# Selecting films with (100) faces that contain sulfur by ionisation energy

This entry seeks, among 14 films with (100) faces that contain sulfur, one with an ionisation energy of 5.842 eV, within 0.070 eV. The ionisation energy is calculated for one candidate at a time with HSE06@PBE in GPAW. Structural relaxation preceded these calculations and was done with r2SCAN. The table lists the band gap for each candidate, known from earlier calculations.

```
candidate	crystal structure	film	band gap (eV)
ZnCd2Se2S(100)	I-4m2	4.2 Å	2.864
InAgS2(100)	Pna2_1	10.5 Å	1.865
Cd3TeSeS(100)	Imm2	6.5 Å	1.954
Mg2SeS(100)	Pmmn	3.8 Å	2.897
ZnCd2SeS2(100)	I-4m2	8.1 Å	2.394
Zn4TeSe2S(100)	I-42m	14.2 Å	1.372
BaZrS3(100)	Pnma	3.5 Å	1.947
LaHS(100)	P4/nmm	4.1 Å	3.671
KAuS(100)	Cmcm	6.3 Å	3.065
MgZn4S5(100)	Imm2	7.6 Å	3.781
Pb4TeSeS2(100)	C2/m	14.1 Å	1.678
Pb7SeS6(100)	C2/m	8.6 Å	1.167
Cd2SeS(100)	Pmn2_1	6.3 Å	2.425
MgCd2S3(100)	Pmn2_1	4.1 Å	3.500
```

Within films with (100) faces that contain sulfur, earlier results link a larger band gap to a higher ionisation energy in most cases, which guides the choice of candidates.

1. The search opens with MgZn4S5(100), whose ionisation energy comes out as 6.951 eV.
2. Since the result exceeds the target, ZnCd2SeS2(100) follows, its band gap being smaller at 2.394 eV. The result is 6.350 eV.
3. Linear estimate: a band gap near 1.222 eV. The closest remaining candidate is Pb7SeS6(100), at 1.167 eV, with a result of 4.975 eV.
4. From a linear estimate the target lies near a band gap of 1.941 eV. Among the candidates left, BaZrS3(100) at 1.947 eV is closest. It returns 5.411 eV.
5. Since the result falls short of the target, Cd3TeSeS(100) follows, its band gap being larger at 1.954 eV. The result is 5.840 eV.

Here the crystal that was looked for is found, and no further candidates are needed.